### A crystal with the wanted band gap among crystals that contain yttrium

Among 10 crystals that contain yttrium, I look for one with a band gap of 4.398 eV, within 0.200 eV, calculating one candidate at a time with SOGGA in VASP 6.6.1. Earlier calculations give the mean nearest-neighbour distance for each candidate, listed below.

| candidate | mean nearest-neighbour distance (Å) |
|---|---|
| YSc2InN4 (P4/mmm) | 2.309 |
| YN (rock salt) | 2.423 |
| YVO4 (I4_1/a) | 1.825 |
| YTaO4 (P2/c) | 1.976 |
| YAl3O6 (R3) | 1.904 |
| LaYO3 (P-6m2) | 2.317 |
| Y3AlO6 (R3) | 2.027 |
| Y2O3 (R-3c) | 2.220 |
| LaYV2O8 (I-4) | 1.837 |
| YAlO3 (R-3c) | 1.953 |

Earlier results for crystals that contain yttrium show that those with a larger mean nearest-neighbour distance mostly have a smaller band gap, and I use that to guide the choice. First comes YN. Its band gap is 0.000 eV. That is too low, so I take a crystal with a smaller mean nearest-neighbour distance next: YAl3O6, whose mean nearest-neighbour distance is 1.904 Å. It gives 4.938 eV. Going by a straight line through the last two results, the target lies near a mean nearest-neighbour distance of 1.961 Å. The closest remaining candidate is YAlO3, at 1.953 Å, which gives 5.011 eV. With YAlO3, the result gets worse instead of better, so the mean nearest-neighbour distance does not settle everything. Since the result lies above the target, I pick Y3AlO6, whose mean nearest-neighbour distance is larger at 2.027 Å. It gives 4.526 eV. This meets the target 4.398 eV within the tolerance, and the search ends with this crystal.